The question addressed here is which thickness of a film with (10-10) faces gives CdTe (wurtzite) a minimum direct gap of 1.37 eV, with a tolerance of 0.03 eV. The answer is obtained from PBE calculations in VASP. The set of admissible settings is restricted to 4, 8.1, 12.1 and 16.2 Å.

A first calculation is carried out at 4 Å. It gives 1.70 eV. With the first run placed at the limit of the range and its value above the target, the choice of direction is fixed. The workflow proceeds to 8.1 Å, for which the result is 1.37 eV. This is sufficiently close to 1.37 eV, and the search concludes at this point.